Target: a density of 4.02 g/cm³ (tolerance 0.30 g/cm³) among 11 crystals of two elements. I run PBE in VASP on one candidate after another. The candidates with their known mean atomic mass:

```
candidate         mean atomic mass (u)
Si5Sn (Imm2)                     43.19
Ba2Pb (Pnma)                    160.62
YbSi (Cmcm)                     100.57
WO3 (P4/nmm)                     57.96
ScZn2 (I4_1/amd)                 58.57
Zn3S4 (Fd-3m)                    46.34
AuHg (NiAs type)                198.78
LiAg3 (Imm2)                     82.64
AgPb2 (P6/mmm)                  174.09
WSe3 (P4/ncc)                   105.19
InAu (CsCl type)                155.89
```

Earlier results for crystals of two elements show that those with a higher mean atomic mass mostly have a higher density. I use this to choose the next candidate. First candidate: ScZn2. Its density comes out as 5.61 g/cm³. The result is too high. Next is Zn3S4, with a mean atomic mass of 46.34 u, which is lower. It gives 4.06 g/cm³. This is the crystal sought. Search finished after two runs.